Which of 12 crystals of three elements has a formation energy of -1.9511 eV/atom within 0.0900 eV/atom? To answer this, candidates were calculated one after another using PW91 as implemented in SIESTA.

The table below gives the mean nearest-neighbour distance of each candidate, taken from earlier calculations.

| candidate | structure | mean nearest-neighbour distance (Å) |
|---|---|---|
| AlInO3 | P6_3/mmc | 1.96 |
| ZnPdP4 | Pc | 2.29 |
| In5Sb4P | R3m | 2.79 |
| WMoO6 | P4mm | 1.83 |
| HfSnO4 | P-4m2 | 2.07 |
| Sc3In2N5 | I4/mmm | 2.25 |
| Hg2SeS | P3m1 | 2.61 |
| Rb4AgCl5 | Immm | 3.10 |
| W2SnO8 | Cmmm | 1.97 |
| Li2GeO3 | Cmc2_1 | 1.84 |
| Li3LaAg4 | Im-3m | 2.98 |
| TaCrN2 | P-6 | 2.04 |

Among crystals of three elements, a larger mean nearest-neighbour distance has in earlier results mostly gone with a higher formation energy. The selection of candidates was guided accordingly.

The first calculation, for WMoO6, yields a formation energy of -2.0749 eV/atom. Since the result is too low, a candidate with a larger mean nearest-neighbour distance was selected, namely Li2GeO3 (1.84 Å), which gives -1.9385 eV/atom. Its value matches the target of -1.9511 eV/atom within the tolerance, so this is the crystal being looked for.